This section seeks, among 8 crystals of two elements, one whose minimum direct gap is 3.1 eV within 0.2 eV. Each candidate is calculated in turn with PBE0 in PySCF. All calculations start from structures relaxed earlier with LDA. Each candidate's mean atomic mass is known in advance, as the following table shows.

```
candidate           mean atomic mass (u)
GaSb (zinc blende)                 95.74
CaS (rock salt)                    36.07
SrO (rock salt)                    51.81
InSb (zinc blende)                118.29
AlSb (zinc blende)                 74.37
AlAs (wurtzite)                    50.95
CaO (rock salt)                    28.04
SiC (zinc blende)                  20.05
```

As earlier results for crystals of two elements show, those with a higher mean atomic mass tend to have a smaller minimum direct gap, which serves as a guide in choosing candidates.

With CaS as the first candidate, the result is 5.5 eV.

Next comes SrO, chosen for its higher mean atomic mass of 51.81 u because the last result was too high, and it yields 5.7 eV.

With SrO, the result departs from the target rather than approaching it, so mean atomic mass does not account for everything. The search proceeds. To bring the value down, the next candidate is AlSb, whose mean atomic mass is higher at 74.37 u. The result is 3.2 eV.

At 3.2 eV, the result for AlSb meets the target. In all, three runs were needed.